For FeNi4Pd2Pt (Pmm2), I want to know at which biaxial strain in the (010) plane the volume per atom equals 12.802 Å³ to within 0.008 Å³. I run UPET with PET-OMat-S at a series of settings to find out. For this question I am limited to the settings -0.5, 0, +0.5 and +1 %, and I cannot place runs between them.

I started at 0 %, which gives 12.753 Å³. The value so far was too low. Since stretching a crystal usually gives it more volume, I moved to +0.5 %, on the side this points to, and obtained 12.805 Å³. This result lies within the tolerance, and I ended the search at this point. From interpolation between the runs, I put the exact point for 12.802 Å³ at about +0.471 %.